# Which of the films with (11-20) faces that contain copper meets a target work function?

From a pool of 12 films with (11-20) faces that contain copper, one candidate at a time is calculated with PBEsol in VASP, with the goal of finding a work function of 3.5 eV to within 0.1 eV.

The table below gives the mean nearest-neighbour distance of each candidate, taken from previous calculations.

```
candidate,crystal structure,film,mean nearest-neighbour distance (Å)
Ga2InCuO4(11-20),P-6m2,7.5 Å,1.923
AlCuAg(11-20),P3m1,5.6 Å,2.495
Cu2SeBr(11-20),R3m,7.7 Å,2.298
CoCuSn2(11-20),P-3m1,4.0 Å,2.492
AlCuAg2(11-20),P3m1,4.2 Å,2.552
SrGaCu2(11-20),R-3m,6.4 Å,2.579
Al3CuAg(11-20),P3m1,8.4 Å,2.524
CoCu(11-20),WC type,6.1 Å,2.358
La3Cu4Hg2(11-20),–,"8 Å, Cu at the surface",2.729
Al6CoCu2Ag(11-20),P3m1,8.3 Å,2.424
Al2NiCuPt(11-20),P3m1,6.1 Å,2.431
ZnCuTe2(11-20),P3m1,8.3 Å,2.512
```

In the case of films with (11-20) faces that contain copper, earlier work shows that a larger mean nearest-neighbour distance is largely associated with a smaller work function, and the search is steered accordingly.

For the first candidate, La3Cu4Hg2(11-20), the calculated work function is 3.3 eV.

As this falls short of the target, a crystal with a smaller mean nearest-neighbour distance is chosen next: SrGaCu2(11-20), with 2.579 Å, which gives 3.5 eV.

SrGaCu2(11-20) meets the target with 3.5 eV, after two runs.